Finding a crystal with a given Young's modulus among crystals that contain vanadium

The question was which of 14 crystals that contain vanadium reaches a Young's modulus of 322.97 GPa within 10.00 GPa, and we answered it by calculating one candidate at a time with MACE-MPA-0 in MACE 0.3.16.

The formation energy of every candidate is available from earlier calculations and is collected here.

```
candidate          formation energy (eV/atom)
TaNb2VC2N2 (Pm)                       -0.6091
V3MoSi2 (Fmm2)                        -0.4091
VMnFe4 (P-6m2)                         0.0034
Ta2VSi6 (C222)                        -0.4691
Ta3Nb3V2N8 (P3m1)                     -1.0131
Zr2VN3 (Immm)                         -1.4496
VAu (P4/nmm)                          -0.0063
TiVSiC (R3m)                          -0.6023
LuVHg (I4mm)                           0.1315
VCu3 (Pmmn)                            0.1581
Ta3VN5 (Cm)                           -1.0686
TiNbVCo9 (P4mm)                       -0.1984
VMoSn2S8 (C2/m)                       -0.4990
VPd3 (Cu3Au type)                     -0.2341
```

Earlier results for crystals that contain vanadium show that those with a higher formation energy mostly have a lower Young's modulus, which guides the choice among these candidates.

The first candidate is VAu, whose Young's modulus comes out as 116.46 GPa. The value is below the target, and the next candidate therefore has a lower formation energy. For Ta3Nb3V2N8, with -1.0131 eV/atom, the result is 327.62 GPa. The result falls within the tolerance, so this is the crystal the search was looking for.